## Screening crystals of space group R-3 for a given band gap

Search over 12 crystals of space group R-3 for a band gap of 1.97 eV, within 0.10 eV. Method: HSE06@PBE. Program: GPAW 26.7.0. One candidate per run. Before these calculations, all structures had been relaxed with PBE. The mean atomic mass is known for all candidates and is given here.

```
candidate  mean atomic mass (u)
GeSn3O8                   46.40
ZnGeCl6                   43.84
ZnSiO3                    28.29
KNbO3                     36.00
In2O3                     55.53
ZnGeO3                    37.20
ZrMoH2O6                  28.52
W3MoO12                   52.47
Ba2TaBiO6                 76.06
Li2NbAsO6                 27.77
ZnSnO3                    46.42
ZnCdC2S6                  39.42
```

For crystals of space group R-3, earlier results indicate that the band gap is mostly smaller where the mean atomic mass is higher. The search uses this to decide which candidate to try.

Starting with ZnSnO3 gives a band gap of 3.00 eV.

Above the target. A higher mean atomic mass is needed, so W3MoO12 comes next, with 52.47 u. Its result is 1.98 eV.

That matches 1.97 eV. Search done after two runs.